At which biaxial strain in the (0001) plane the band gap of ScAlBi2O6 (R3) reaches 2.93 eV, within 0.01 eV, is determined below by a series of PBE calculations in GPAW 26.7.0. The available runs are restricted to the settings 0, +1, +2 and +3 %.

At 0 %, the first run yields 2.98 eV. Because the initial run was made at the extreme setting and its value was too high, the search could continue in one direction only. At +1 % the value is 2.96 eV. The last step moved in the right direction but not far enough. The next run, at +2 %, goes further and gives 2.93 eV. This meets the target within the tolerance, and the search is concluded.